The task is to find the biaxial strain in the (010) plane at which TiTaAl2 (Amm2) has a volume per atom of 16.538 Å³, within 0.030 Å³. The calculations are carried out with PET-MAD-S 1.6 in UPET 0.3.1. The set of available settings is limited to -1, 0, +1 and +2 %.

We start at 0 %, which gives 16.303 Å³. Our value is too low. It is known that stretching a crystal usually gives it more volume, so the search continues with +1 %. This gives 16.535 Å³. As this falls within the tolerance, we stop the search, having made two runs in total.